Selecting crystals of four elements by their mean nearest-neighbour distance

The aim was to find which of 12 crystals of four elements has a mean nearest-neighbour distance of 2.18 Å, within 0.03 Å. Candidates were calculated one after another using PBEsol+U in VASP. The following table lists the mean atomic mass, which is known for every candidate.

| candidate | mean atomic mass (u) |
|---|---|
| HfTiSi2O8 (Immm) | 34 |
| BaSrTi2O6 (P4/mmm) | 42 |
| ZnSnSeC (I2_12_12_1) | 69 |
| TiSnPb2O6 (Pm) | 68 |
| Sr2ScVO6 (P4/mmm) | 37 |
| AlGaCu2O4 (C2/m) | 36 |
| SrEuMg4Sb4 (P2/m) | 82 |
| Cd3SnSe2S2 (P3m1) | 85 |
| Ba2TiSnO6 (Amm2) | 54 |
| Mg3Hg3SeS5 (P3m1) | 76 |
| Li2TiMoO6 (P4/mmm) | 25 |
| ZnCd2Br4F2 (Pmmm) | 72 |

The search is guided by a trend seen in earlier results for crystals of four elements. In these, a higher mean atomic mass is mostly accompanied by a larger mean nearest-neighbour distance.

TiSnPb2O6 was calculated first and gave a mean nearest-neighbour distance of 2.06 Å. To raise the result, the next candidate needed a higher mean atomic mass. ZnCd2Br4F2, with 72 u, gave 2.32 Å. A straight line through the last two results puts the target at a mean atomic mass of about 70 u. Of the remaining candidates, ZnSnSeC comes nearest, at 69 u, and it gave 2.18 Å. It is therefore the crystal that was looked for. The search required three runs.